### Among crystals of three elements: which crystal has the minimum direct gap we need

The task: among 9 crystals of three elements, find one whose minimum direct gap is 2.21 eV, within 0.10 eV. We run TPSS in VASP for one crystal at a time. The crystal structures were relaxed beforehand with a different method, LDA.

Each candidate comes with a known mean atomic mass, listed here:

```
candidate        mean atomic mass (u)
Mg3ZnO4 (P3m1)                  25.29
SnSiO4 (I4_1md)                 35.13
TaGaO4 (C2)                     52.44
ZrSiO4 (I4_1md)                 30.55
InAlN2 (P3m1)                   42.45
Y3InN4 (Cmmm)                   54.70
Ta3VO10 (Pm)                    53.84
Cd3PbSe4 (Cm)                  107.54
Mg3ZnO4 (Pm-3m)                 25.29
```

Earlier results for crystals of three elements link the two properties the opposite way: a higher mean atomic mass mostly comes with a smaller minimum direct gap. This holds for crystals of three elements, and we use it to guide the choice.

Our first calculation is for Cd3PbSe4. It gives 1.68 eV. The result is too low. We move to a lower mean atomic mass and take Y3InN4 (54.70 u). It gives 0.84 eV. This is further from the target than before, even though Y3InN4 was chosen by the rule of thumb. Clearly the mean atomic mass is not the only thing that matters. We keep going. We are below the target. So we look for a lower mean atomic mass. Mg3ZnO4 (P3m1), at 25.29 u, gives 2.24 eV. That is close enough to 2.21 eV. This crystal is the one we wanted.